The task is to find, among 17 point defects in crystals that contain oxygen, one whose maximum gap near the Fermi level equals 2.41 eV to within 0.10 eV. Candidates are calculated one after another with r2SCAN+rVV10, using VASP. Earlier calculations provide the distance to the site's neighbours of each candidate, as listed below.

```
candidate	crystal structure	defect	mean distance to neighbours (Å)
CuSiO3	Pmma	Ag-doped, cell of 40 atoms	2.07
CaSb2O6	P-31m	16.7% N	2.07
Al3GaO6	R3	Pb-doped, cell of 40 atoms	2.24
Ba2H3NO6	P-62m	Y-doped, cell of 24 atoms	2.60
CeO2	fluorite	P-doped, cell of 24 atoms	2.54
NiIClO8	R3	N-doped, cell of 33 atoms	1.49
La2SiO5	P2_1/c	Sb-doped, cell of 32 atoms	1.96
Sc2Ti2O7	C2/m	25% Pb	2.30
MgBi2O6	P4_2/mnm	25% As	1.86
CdH2O2	P-3m1	Ca-doped, cell of 45 atoms	2.33
SrZrO3	Pnma	25% Na	2.78
ZrO2	P4_2/mnm	25% F	2.29
SnO	Pmn2_1	25% Bi	2.24
PbO	P4/nmm	Ge-doped, cell of 32 atoms	2.04
Mg3Zn5O8	Pm	F-doped, cell of 32 atoms	2.16
MgZnO2	Cm	25% La, −2% biaxial strain in the (10-10) plane	2.25
ZrTi2Pb3O9	Pmm2	Sb-doped, cell of 30 atoms	2.55
```

In point defects in crystals that contain oxygen, as earlier calculations show, a larger distance to the site's neighbours mostly coincides with a larger maximum gap near the Fermi level. The search takes this tendency as its guide.

Calculated first, Ag-doped CuSiO3 has a maximum gap near the Fermi level of 1.43 eV. With the value below the target, Sc2Ti2O7 with 25% Pb is chosen for its larger distance to the site's neighbours of 2.30 Å. Its result is 1.78 eV. Linear estimation gives a distance to the site's neighbours of about 2.71 Å for the target. Among the candidates left, SrZrO3 with 25% Na lies nearest at 2.78 Å, and its result is 4.26 eV. A linear estimate from the last two results gives a distance to the site's neighbours of about 2.42 Å. Ca-doped CdH2O2 is nearest among those left. Its distance to the site's neighbours is 2.33 Å, and it gives 2.38 eV. That matches the target of 2.41 eV, so this crystal is the one being looked for.